At what biaxial strain in the (0001) plane does the mean nearest-neighbour distance of SiC (P3m1) reach 1.888 Å, to within 0.001 Å? This is answered with a series of PET-MAD-S 1.6+D3(BJ) calculations in UPET 0.3.1. Only the settings -1.5, 0, +1.5 and +3 % are available for runs in this workflow.

At 0 %, the initial run yields 1.879 Å.

At this point the result is too low. It is known that stretching a crystal usually moves its atoms apart, so the search moves to +3 %, obtaining 1.890 Å.

The target lies between the results at 0 % and +3 %, so the next run is at +1.5 %, between the two. It gives 1.888 Å.

As this falls within the tolerance, the search is complete after three runs.